Which pressure gives ZnCdO2 (P3m1) a maximum zone-centre phonon frequency without LO shift of 600 cm⁻¹? A deviation of up to 7 cm⁻¹ is accepted. The maximum zone-centre phonon frequency without LO shift is calculated with PBEsol in Quantum ESPRESSO 7.5. Calculations can be done for 0, 5, 10 and 20 GPa and for no other setting.

A first calculation at 5 GPa gives 571 cm⁻¹. The result lies below the target. Which way to move is not yet clear, so a second run follows at 0 GPa. It gives 536 cm⁻¹. A straight line through the last two runs reaches the target near 9.1 GPa. The nearest available setting is 10 GPa, which gives 604 cm⁻¹. This meets the target, 600 cm⁻¹, within the tolerance. The search took three runs.